# Finding a crystal with a chosen formation energy among crystals that contain silver

We have 8 crystals that contain silver, and we want to find one with a formation energy of −0.6729 eV/atom, within 0.0300 eV/atom. The formation energy is calculated with PBEsol in VASP, one candidate at a time.

To guide the search, we can use the mean atomic mass, which is known for all candidates. Here it is:

| candidate | structure | mean atomic mass (u) |
|---|---|---|
| Zr2AgC | P6_3/mmc | 75.6 |
| Na3AgO2 | R-3m | 34.8 |
| AlAgSeS | Cc | 61.5 |
| Ag2Sb | R-3m | 112.5 |
| Mn2AgPdAs2 | P-4m2 | 79.0 |
| NiAg2 | I4/mmm | 91.5 |
| CaAg4SbP | R3m | 89.2 |
| CuAg5Bi2 | Pm | 127.6 |

Earlier results for crystals that contain silver show that those with a higher mean atomic mass mostly have a higher formation energy as well. We can use this to guide our choice among the candidates. We start with CuAg5Bi2, whose formation energy comes out as 0.0917 eV/atom. To bring the value down, a crystal with a lower mean atomic mass is needed. Zr2AgC, with a mean atomic mass of 75.6 u, gives −0.4970 eV/atom. If we draw a straight line through the last two results, it reaches the target at a mean atomic mass of roughly 60.1 u. The closest remaining candidate is AlAgSeS (61.5 u), which gives −0.6643 eV/atom. We can stop here: this crystal meets the target of −0.6729 eV/atom.